We looked for the pressure at which Hf3Ti4N7 (R-3m) has a volume per atom of 10.27 Å³, to within 0.03 Å³, using PBE in VASP. Only the settings 0, 4, 8 and 16 GPa were available for the runs.

We started at 0 GPa, which gave 10.52 Å³. Because pressure lowers the volume per atom and the last result was too high, the next setting followed directly: 8 GPa. Its run gave 10.22 Å³.

With the target between the runs at 0 GPa and 8 GPa, we chose 4 GPa from the range between them. The result was 10.36 Å³. We found no setting that hit 10.27 Å³ within the tolerance. The neighbouring settings 4 GPa and 8 GPa fell on either side of it, and the closer result came from 8 GPa, at 10.22 Å³. A straight line through both results crossed the target near 6.6 GPa.